## Reaching a chosen mean nearest-neighbour distance in AlPN2 (single layer) by adjusting biaxial strain in its plane

We want to find the biaxial strain in its plane at which AlPN2 (single layer) attains a mean nearest-neighbour distance of 1.7119 Å, to within 0.0010 Å. This is done with a series of calculations using PBE in ABINIT 10.8.3. For this question we are restricted to runs at -0.8, 0, +0.8 and +1.6 %.

The search opens with a run at 0 %, and the result is 1.7193 Å. The result up to this point is too high. It is known that stretching a crystal usually moves its atoms apart, so the setting has to be shifted accordingly, and with −0.8 % the calculation gives 1.7113 Å. This meets the target of 1.7119 Å within the tolerance, and so the search is finished.